**Search over pressure for the target mean nearest-neighbour distance of VMoN2 (P4/mmm)**

For VMoN2 (P4/mmm), we vary the pressure and calculate the mean nearest-neighbour distance with PBEsol in Quantum ESPRESSO until it meets 2.076 Å, within 0.001 Å. The available runs cover 0, 3, 6 and 9 GPa and no other settings.

A first run at 3 GPa returns 2.088 Å.

Because pressure usually brings the atoms closer together, a result that is too high points to 6 GPa as the next setting. That run gives 2.082 Å.

A straight line through the last two runs reaches the target at about 9.0 GPa. The nearest available setting is 9 GPa, which gives 2.076 Å.

The result matches the target of 2.076 Å within the tolerance, and the search stops after three runs.